A target volume per atom of 19.31 Å³ for Cu2HgSiS4 (I-42m), within 0.20 Å³, is approached by varying the share of S replaced by Se, with each run computed using r2SCAN in the unnamed code. Runs could be performed at 0, 25, 50, 75 and 100 % only.

An initial run at 25 % yields 19.99 Å³. A value above the target is obtained, so a second point is required to establish the trend. At 50 %, 20.84 Å³ results. The target is estimated at roughly 5 % by a straight line through the last two points. The calculation is performed at the nearest available setting, 0 %, giving 19.20 Å³. The target of 19.31 Å³ is thus met within the tolerance, and no further runs were required.